At which share of Ag replaced by Pd does the lattice parameter c of InAg3Au (Cm) reach 11.2829 Å, within 0.0400 Å? I answer this question with PBEsol calculations in VASP 6.6.1. The settings at which I am able to carry out runs are 0, 16.7, 50, 83.3 and 100 %.

A run at 100 % comes first, and it yields 10.9962 Å.

Since I began at an extreme setting and the value was too low, every remaining candidate lies on one side of it. I therefore move to 83.3 % and obtain 11.0172 Å.

I am moving the right way but have not arrived yet. The next run, at 16.7 %, gives 11.6593 Å.

The linear estimate from the last two runs puts the target at about 56 %. The nearest setting I can use is 50 %, and there I get 11.2649 Å.

The result is close enough to the target, so I end the search after four runs.